Task: find the pressure at which PbTe (rock salt) has a band gap of 0.946 eV (tolerance 0.006 eV). Calculations are run with HSE06@PBE in GPAW. The crystal structures had been relaxed beforehand with PBEsol. The available settings are limited to 0, 0.5, 1 and 2 GPa.

At 0 GPa, 0.986 eV is obtained. 0.5 GPa was chosen next, because the first run, made at one end of the range, had given a value that was too high and left settings on only one side. It gave 0.957 eV. The value moved toward the target without reaching it. At 1 GPa, further along, 0.928 eV is obtained. No setting meets the tolerance. The target of 0.946 eV lies between the results for 0.5 GPa and 1 GPa, which are neighbouring settings, but neither result is close enough. The closest is 0.5 GPa, with 0.957 eV. A straight line between the two results reaches the target at about 0.69 GPa.

All runs are collected below in the order performed.

```json
[
  {"pressure (GPa)": 0, "band gap (eV)": 0.986},
  {"pressure (GPa)": 0.5, "band gap (eV)": 0.957},
  {"pressure (GPa)": 1, "band gap (eV)": 0.928}
]
```